Using VASP 6.6.1 with PBE+U, candidates from 8 crystals that contain oxygen are calculated one by one until the density matches 3.65 g/cm³ within 0.10 g/cm³. For every candidate, the mean atomic mass is already available:

```
candidate,structure,mean atomic mass (u)
BaZr2SnO6,P4/mmm,53.4
SnSiO4,Pmn2_1,35.1
TiSiO4,Pmn2_1,23.3
GeC2O6,C222,21.4
V2O5,R-3m,26.0
TiSi3O8,Cmmm,21.7
MgZn2O3,P3m1,33.8
ZrHfO4,I-4m2,55.6
```

Among crystals that contain oxygen, earlier results show that a higher mean atomic mass mostly goes with a higher density. We use this to choose the next candidate.

The search begins with ZrHfO4, whose density is 6.43 g/cm³.

The result is too high, so the search moves to a lower mean atomic mass. For V2O5, with 26.0 u, the value is 2.44 g/cm³.

From a linear estimate based on the last two results, the target lies near a mean atomic mass of 35.0 u. We take SnSiO4 (35.1 u) and get 5.70 g/cm³.

Since the result is too high, we pick a crystal with a lower mean atomic mass, namely MgZn2O3 (33.8 u), and get 4.86 g/cm³.

Here the search comes to an end without finding a suitable crystal. Based on the results and on the rule used to choose candidates, a mean atomic mass between 26.0 u and 33.8 u would be needed, but none of the untried candidates has one. For reference, the closest result was for V2O5, at 2.44 g/cm³.